Calculations with HSE06, performed in the unnamed code, are used to find the shear strain between [110] and [001] that brings the mean nearest-neighbour distance of ZnTe (zinc blende) to 2.651 Å within 0.001 Å. Runs can be carried out at 0, +1.2, +2.4 and +3.6 % and at no other settings.

The first calculation, at 0 %, gives 2.661 Å.

A value that was too high was obtained at the extreme setting used first, so that only one side of the range was left to be searched. The calculation with +2.4 % gave 2.651 Å.

Since the deviation from 2.651 Å is within the tolerance, this setting was accepted and the search was terminated after two runs.